**Finding the pressure that gives SrAl2Si2 (P-3m1) a chosen volume per atom**

We want to find the pressure at which SrAl2Si2 (P-3m1) has a volume per atom of 20.4 Å³, within 0.1 Å³. To find it, we use calculations with PBE+D3, carried out in CP2K 2026.2. Calculations are available only at the following settings: 0, 1.5, 3 and 6 GPa.

A first run at 0 GPa yields 22.2 Å³.

The value so far is too high. Since pressure lowers the volume per atom, the next setting should lie on the side this indicates, so we try 1.5 GPa. It gives 21.7 Å³.

A straight line through the last two runs reaches the target at about 5.4 GPa. The nearest available setting is 6 GPa, which gives 20.4 Å³.

That is close enough to 20.4 Å³, and the search stops after three runs.